We seek, among 10 single layers that contain selenium, a crystal with a minimum direct gap of 1.78 eV to within 0.04 eV. Each candidate is calculated in turn with vdW-DF-cx, using SIESTA. The mean nearest-neighbour distance of each candidate is already known from earlier calculations and is listed in the following table.

```
candidate    mean nearest-neighbour distance (Å)
GaSe                                       2.478
InSbTe2Se                                  2.924
Ge2SeS                                     2.499
WSeS                                       2.468
GeSb2Te2Se2                                2.884
GeSb2Te3Se                                 2.944
MgIn2Se4                                   2.602
ScSbTe2Se                                  2.864
Bi2TeSe2                                   2.965
GaInSe2                                    2.591
```

Earlier results for single layers that contain selenium show that those with a larger mean nearest-neighbour distance mostly have a smaller minimum direct gap. This guides the choice among the candidates. Taking GaSe as the first candidate, we obtain a minimum direct gap of 2.18 eV. The value is above the target, and the next candidate is therefore MgIn2Se4, whose mean nearest-neighbour distance of 2.602 Å is larger. Its result is 0.80 eV. Joining the last two results by a straight line suggests a mean nearest-neighbour distance of about 2.514 Å for the target. Among the crystals not yet calculated, Ge2SeS, with 2.499 Å, lies nearest, and its result is 1.32 eV. With the value of 2.18 eV for GaSe as the nearest result, the search has reached its end. What has been computed so far, read together with the rule that shaped the search, requires a mean nearest-neighbour distance between 2.478 Å and 2.499 Å. Among the candidates still untried, none has a mean nearest-neighbour distance in that range.